**A crystal with a chosen minimum direct gap from among crystals that contain indium**

Which of 14 crystals that contain indium has a minimum direct gap of 1.934 eV, within 0.080 eV? Calculations with PBEsol in VASP 6.6.1 answer this, one candidate at a time. For each of the candidates, the volume per atom has been determined in previous calculations. The values are as follows.

| candidate | structure | volume per atom (Å³) |
|---|---|---|
| GaInN2 | Pna2_1 | 13.261 |
| TaInPb2O6 | I4/m | 13.559 |
| Y2InN3 | P-3m1 | 13.680 |
| InTlI2 | P4/mmm | 34.908 |
| ScGaInN3 | P3m1 | 11.065 |
| Al6GaInN8 | C2/m | 9.050 |
| K2InAgF6 | Fm-3m | 17.267 |
| Ga4In2AsP5 | Cm | 22.179 |
| ScGaIn2O6 | P-6m2 | 12.190 |
| RbSrInP2 | P-4m2 | 35.845 |
| LaScInN3 | Imm2 | 14.439 |
| LiIn2AgS4 | I-4 | 23.118 |
| In2Te5 | I4/m | 33.212 |
| Sc2Ga3In3O12 | R3 | 11.292 |

Earlier results for crystals that contain indium show that those with a larger volume per atom mostly have a smaller minimum direct gap. This guides the choice among the candidates. For the first candidate, In2Te5, the minimum direct gap is found to be 0.830 eV. Being too low, this points towards a smaller volume per atom. The candidate Ga4In2AsP5, with a volume per atom of 22.179 Å³, gives 0.512 eV. The result for Ga4In2AsP5 has moved away from the target, against the rule of thumb, so the volume per atom cannot be all that counts. The search nevertheless goes on. Being too low, this points towards a smaller volume per atom. The candidate Al6GaInN8, with a volume per atom of 9.050 Å³, gives 3.078 eV. The last two results, read as a straight line, place the target at a volume per atom of about 14.903 Å³. This points to LaScInN3, the nearest of the remaining candidates at 14.439 Å³, which gives 0.377 eV. Taking the last two results as lying on a straight line, one expects the target near a volume per atom of 11.332 Å³. We therefore calculate Sc2Ga3In3O12, whose volume per atom of 11.292 Å³ is the closest left, and obtain 2.517 eV. Joining the last two results by a straight line suggests a volume per atom of about 12.149 Å³ for the target. Among the crystals not yet calculated, ScGaIn2O6, with 12.190 Å³, lies nearest, and its result is 1.973 eV. The value lies within the tolerance, so this is the crystal the search was meant to find.